This section determines the pressure at which Ru2SiGe (P2_1) has a density of 9.49 g/cm³, to within 0.01 g/cm³, using PBEsol calculations in GPAW 26.7.0. I could run the calculations only at the following settings: 0, 1.5, 3 and 4.5 GPa.

My first calculation was made at 3 GPa and gave 9.43 g/cm³.

The last result was too low, and because pressure raises the density, the following run used 4.5 GPa. It returned 9.49 g/cm³.

The result meets the target of 9.49 g/cm³ within the tolerance, which ended the search after two runs.